A search among sheets that contain oxygen for a given ionisation energy

The goal is an ionisation energy of 1.208 eV, within 0.300 eV. We test 11 sheets that contain oxygen one by one, using optB88-vdW in SIESTA.

Earlier calculations give the mean nearest-neighbour distance of each candidate:

| candidate | form | mean nearest-neighbour distance (Å) |
|---|---|---|
| MoO3 | single layer | 1.79 |
| MoBr2O2 | single layer | 2.06 |
| InClO | single layer | 2.31 |
| ZrSnO4 | single layer | 2.13 |
| Zr2HfSnO8 | single layer | 2.12 |
| ZrHfO4 | single layer | 2.11 |
| K2O | single layer | 2.63 |
| Tl2O | single layer | 2.59 |
| SnO2 | 2 layers | 2.14 |
| Cs2O | single layer | 2.84 |
| SnO | 2 layers | 2.19 |

The choice follows a trend from earlier results for sheets that contain oxygen: where the mean nearest-neighbour distance is larger, the ionisation energy is mostly lower. We start with SnO. It gives 5.126 eV. Since the value is too high, we try Tl2O. Its mean nearest-neighbour distance of 2.59 Å is larger. The result is 4.782 eV. Too high, so a crystal with a larger mean nearest-neighbour distance is tried: Cs2O, at 2.84 Å, which gives 1.485 eV. This crystal is the one sought, and the search stops.